### A target electron affinity among films that contain germanium

The aim is to find, among 10 films that contain germanium, one with an electron affinity of 3.2 eV to within 0.1 eV. Each candidate was calculated in turn with PW91 in SIESTA. The crystal structures had been relaxed beforehand with PBE. The table gives the band gap of each candidate, taken from earlier calculations.

```
candidate        crystal structure             film  band gap (eV)
Si3Ge4Sn2C(010)                 Cm            3.9 Å          0.678
HfGeO4(100)                   Cmmm            9.9 Å          0.417
Si4GeSn(010)                  Imm2  8.1 Å, H-capped          0.925
GeSnO4(010)                   Cmmm           13.3 Å          0.722
Si2GeC(11-20)                  R3m            3.6 Å          0.842
Ge2SnTe2Se(010)                 Cm            8.5 Å          0.799
Ba6SiGeI4(010)                Fdd2           10.7 Å          0.725
SiGe2(100)                  Pmn2_1  6.0 Å, H-capped          1.596
SiGe(110)              zinc blende  7.9 Å, H-capped          1.352
Si5Ge(11-20)                  P3m1  7.8 Å, H-capped          1.263
```

The choice is guided by earlier results for films that contain germanium: in these, a larger band gap usually comes with a smaller electron affinity.

The first candidate is Si2GeC(11-20), with an electron affinity of 4.0 eV.

That is too high, so next is a crystal with a larger band gap: Si5Ge(11-20), at 1.263 eV. It gives 3.5 eV.

From the last two runs, a linear estimate points to a band gap of about 1.516 eV. SiGe2(100), with 1.596 eV, is closest among the rest and yields 3.1 eV.

This crystal matches the target of 3.2 eV, and the search stops.